### Crystals of three elements: search for a crystal with the required elastic constant C33

This record covers a search among 14 crystals of three elements for an elastic constant C33 of 81.74 GPa within 10.00 GPa. The elastic constant C33 of each candidate was calculated individually, using PW91 in SIESTA. From earlier calculations, the volume per atom was available for every candidate:

```
candidate	volume per atom (Å³)
LuAlIn2 (P4/mmm)	22.50
MgZn2N2 (P-3m1)	11.23
Sc2AlN3 (P-3m1)	10.53
ScInN2 (P4/mmm)	12.44
GaH2F (P4/mmm)	12.01
Si2SnC3 (P3m1)	12.59
Si2PbC3 (P3m1)	13.24
LiNbO3 (R-3)	11.46
ScH2F (P4/mmm)	15.28
Mg2SeS (R3m)	25.45
ZnCd2Se3 (I-4m2)	27.76
KCaI3 (P4/mbm)	44.71
ScInO3 (R3c)	12.67
ZnGeN2 (R3m)	12.10
```

The candidates were ordered using a trend found in earlier results for crystals of three elements: those with a larger volume per atom mostly had a lower elastic constant C33. Sc2AlN3 was calculated first. Its elastic constant C33 came out at 457.21 GPa. To bring the value down, a larger volume per atom was needed. KCaI3, at 44.71 Å³, was calculated and returned 37.79 GPa. The value was below the target. ZnCd2Se3 followed, with a smaller volume per atom of 27.76 Å³, and yielded 65.77 GPa. A straight line through the last two results put the target at a volume per atom of about 18.09 Å³. Of the remaining candidates, ScH2F came nearest (15.28 Å³) and gave 264.59 GPa. By linear estimate, the target corresponded to a volume per atom of about 26.76 Å³. Mg2SeS was the closest remaining match at 25.45 Å³ and gave 83.77 GPa. This crystal matched the requirement, and the search ended after five runs.